Using PBEsol in VASP 6.6.1, we look for the strain along [001] under uniaxial stress that brings the mean nearest-neighbour distance of TiSi (Cmmm) to 2.632 Å, with a tolerance of 0.002 Å. The available settings are limited to -2, -1, 0, +1 and +2 %.

The first run, at 0 %, gives 2.616 Å. Our current value is too low, and stretching a crystal usually moves its atoms apart. The search therefore moves to +1 %, which gives 2.624 Å. A linear estimate from the last two runs points to about +2.0 %. The nearest setting we can use is +2 %, and it gives 2.633 Å. The result is close enough to the target, so we are done after three runs.

All the runs from this section are collected in the following table, in the order in which they were done.

```
strain (%)  mean nearest-neighbour distance (Å)
0                                         2.616
1                                         2.624
2                                         2.633
```